**On the biaxial strain in the (001) plane at which ScNbPb2O6 (Amm2) attains a set density**

For ScNbPb2O6 (Amm2), the biaxial strain in the (001) plane is varied until the density equals 7.710 g/cm³ within 0.009 g/cm³. All runs use r2SCAN in VASP. Runs can be performed at the following settings only: -1.5, -1, -0.5 and 0 %.

The first run is made at -1 %. Result: 7.782 g/cm³. So far the result is too high. It is known that stretching a crystal usually lowers its density. The next setting was therefore 0 %, which gave 7.688 g/cm³. A run at -0.5 % follows, between -1 % and 0 %, whose results enclose the target. It gives 7.735 g/cm³. The search ends without a match. Between -0.5 % and 0 %, which are adjacent settings, the target of 7.710 g/cm³ is crossed, but neither result is within the tolerance. Closest: 0 %, giving 7.688 g/cm³. By linear interpolation, the target would be reached at about -0.23 %.